Finding the strain along [1-100] under uniaxial stress that gives Ti4Al2CN (P-3m1) a set mean nearest-neighbour distance

The mean nearest-neighbour distance of Ti4Al2CN (P-3m1) depends on the strain along [1-100] under uniaxial stress. We look for the setting that gives 2.2502 Å, within 0.0006 Å. Each run uses PET-OMAD-S in UPET. We can run the calculation only at -1.5, -1, -0.5 and 0 %.

The search starts at 0 %, with a result of 2.2615 Å. Physics points the way here: stretching a crystal usually moves its atoms apart. With the value too high, we pick -1 %. The result is 2.2536 Å.

Fit a straight line to the last two points. It predicts the target at about -1.43 %. At -1.5 %, the nearest setting, we obtain 2.2498 Å. This is close enough. We end the search here.